At what biaxial strain in the (100) plane does the band gap of Ba2ZrTiO6 (P4/mmm) reach 1.95 eV, within 0.01 eV? Calculations with PBE in VASP 6.6.1 answer this question. Only the settings 0, +1, +2 and +3 % can be computed.

We begin at 0 %. The result is 2.18 eV. With the first run at the edge of the range and its value too high, one side of the range is closed. The next run is at +1 %. Its value is 2.10 eV. By a linear estimate, the target lies at about +2.9 %. The closest setting we can use is +3 %, which gives 1.95 eV. This value is close enough to the target of 1.95 eV. No further run is needed.